The target is an effective hole mass of 0.9 mₑ, with a tolerance of 0.1 mₑ. The candidates are 12 crystals of space group C2/m. The effective hole mass comes from r2SCAN calculations in VASP, one crystal at a time. For each candidate, the minimum direct gap is known from earlier calculations. The values follow.

| candidate | minimum direct gap (eV) |
|---|---|
| HfSi2GeO8 | 4.12 |
| HfWO5 | 2.48 |
| ZrPt2SnS8 | 1.10 |
| ZnGe2O3 | 2.54 |
| LaYO3 | 4.62 |
| TiO2 | 3.39 |
| SnPb5Te6 | 0.79 |
| Sc4Al3N7 | 1.66 |
| Y3Al4N7 | 2.22 |
| Na2TaO3 | 1.20 |
| ZrGe3O8 | 2.66 |
| Y3ScGa2N6 | 1.72 |

The choice is guided by earlier results for crystals of space group C2/m. In these, a larger minimum direct gap mostly comes with a larger effective hole mass.

First candidate: HfWO5, with an effective hole mass of 2.2 mₑ. This is too high. A crystal with a smaller minimum direct gap is next: ZrPt2SnS8, with 1.10 eV. It gives 0.9 mₑ. That is close enough to 0.9 mₑ. This crystal is the one looked for.